How the biaxial strain in the (0001) plane is chosen to give GaInO3 (P6_3/mmc) a wanted minimum direct gap

At which biaxial strain in the (0001) plane does the minimum direct gap of GaInO3 (P6_3/mmc) come to 1.555 eV, within 0.010 eV? This is found out here by a series of calculations with PBE, carried out in CP2K. Runs are restricted to a fixed set of settings, namely -1.6, -0.8, 0, +0.8 and +1.6 %.

First, the calculation is run at 0 %, giving 1.485 eV. Here the result lies too low. To find out which way to go, a second run is needed, and it is made at -1.6 %. A value of 1.621 eV is obtained. From the last two runs, a straight line gives about -0.82 % for the target. The closest available setting, -0.8 %, is chosen, and 1.551 eV is found. This is within the tolerance, so the search is complete.